Goal: find the strain along [001] under uniaxial stress at which the density of ZrTaCN (P4/mmm) reaches 10.429 g/cm³, within 0.008 g/cm³. Calculated with SevenNet-l3i5 in SevenNet. We can compute at -0.8, 0, +0.8 and +1.6 % and at no other settings.

At 0 % the value is 10.529 g/cm³. Value too high at this point. Stretching a crystal usually lowers its density, so we try +1.6 % next. The run gives 10.430 g/cm³. That is within the tolerance. We stop here.